The question for Pb3As4P2Cl4 (P3m1) is at which pressure its volume per atom reaches 22.549 Å³, within 0.200 Å³. I am answering it with rev-vdW-DF2 calculations in VASP. My runs are restricted to 0, 2, 4 and 6 GPa.

My first calculation was at 4 GPa. The result is 23.456 Å³. The value so far was too high. Since pressure lowers the volume per atom, I moved to 6 GPa, on the side this points to, and obtained 22.525 Å³. That is close enough to the target of 22.549 Å³, and the search ends here.